Calculations with PBEsol, run in GPAW 26.7.0, are used to locate the pressure at which the lattice parameter a of BaAl4 (I4/mmm) comes to 4.3710 Å, with a tolerance of 0.0080 Å. Calculations are available at 0, 2, 4 and 6 GPa and at no other settings.

Starting at 0 GPa gives a value of 4.5274 Å. It is known that pressure usually shortens the lattice parameters. Given a value that is too high, the search turns to 2 GPa, where the result is 4.4684 Å. According to a straight line through the two most recent results, the target lies at about 5.3 GPa. Since the nearest setting available is 6 GPa, the next run is made there and gives 4.3665 Å. That is close enough to the target of 4.3710 Å, so no further run is needed.